The pressure is varied until the lattice parameter a of Ni (bcc), calculated with LDA in GPAW 26.7.0, lies within 0.002 Å of 2.709 Å. Calculations are available only at 0, 2.5, 5 and 10 GPa.

The first run, at 10 GPa, gives 2.686 Å. The value so far is too low. Since pressure usually shortens the lattice parameters, the next setting is 2.5 GPa, which gives 2.709 Å. That is close enough to 2.709 Å. The search needed two runs in all.